**Tuning the strain normal to the plane of Si2GeO6 (C222) by biaxial strain in the (100) plane**

At which biaxial strain in the (100) plane does the strain normal to the plane of Si2GeO6 (C222) reach −2.792 %, within 0.300 %? We answered this with calculations using PBE in CP2K 2026.2. Calculations are available only at -3, -1.5, +1.5 and +3 %, so the answer is limited to these settings.

At −3 %, the starting point, the result is 2.972 %. So far the result is too high. Because a crystal that is stretched in a plane usually gets thinner across it, the search continued with +1.5 % and obtained −1.460 %. From a straight line through the two latest points, the target should lie at about +2.9 %. The closest setting, +3 %, gives −2.902 %. The target, −2.792 %, is thus reached within the tolerance after three runs, and the search ends.